The question is which biaxial strain in the (0001) plane gives Al2SbAs (R3m) a strain normal to the plane of −0.42 %, within 0.08 %. It is answered by calculations with PBE+D3(BJ), carried out in CP2K. Calculations are available only at the following settings: -1.5, -0.75, +0.75 and +1.5 %.

Starting at −0.75 %, the result is 0.37 %. As the result to date is too high, and because a crystal that is stretched in a plane usually gets thinner across it, the search moves to +1.5 %. This gives −0.75 %. The last two runs, joined by a straight line, point to about +0.84 %. The nearest setting that can be used is +0.75 %, giving −0.39 %. As this falls within the tolerance, the search is complete.